I wanted to find the biaxial strain in the (0001) plane at which CoNi3Si4 (R3) has a strain normal to the plane of -1.807 % (tolerance 0.200 %), so I ran MACE with MACE-MPA-0 at several settings. The settings available to me are -2, -1, +1 and +2 %, and nothing in between.

Starting at -2 %, I got a value of 1.991 %. The last result was too high, and since a crystal that is stretched in a plane usually gets thinner across it, -1 % was the sensible next setting. That run gave 0.970 %.

From a linear estimate based on the last two results, the target should lie near +1.7 %. I ran the closest available setting, +2 %, and got -1.837 %. Close enough to the target, so I stopped here.